Finding the thickness of a film with (110) faces that gives Al5Cu3Ru2 (C2/m) the wanted mean nearest-neighbour distance

For Al5Cu3Ru2 (C2/m), I look for the thickness of a film with (110) faces that brings the mean nearest-neighbour distance to 2.471 Å, with a tolerance of 0.001 Å. Each run is a MACE-MPA-0 calculation in MACE. For this question, I am limited to 4, 7.9, 11.9 and 15.9 Å.

At 7.9 Å the calculation gives 2.491 Å. The value so far is too high, but I do not yet know which way to go. A second run at 4 Å gives 2.471 Å. That meets the target: at 4 Å the value is 2.471 Å.